Calculations with PBE, run in VASP, are used to find the pressure at which HfSn2Pb3O9 (P4/mmm) has a lattice parameter a of 4.1240 Å to within 0.0040 Å. The choice of setting is confined to 0, 2.5, 5 and 10 GPa.

Starting at 0 GPa gives 4.1440 Å. The value so far is too high. Since pressure usually shortens the lattice parameters, the next setting is 2.5 GPa, which gives 4.1220 Å. The result is close enough to the target, and no further runs are needed. For exactly 4.1240 Å, interpolation between the runs gives a setting of about 2.27 GPa.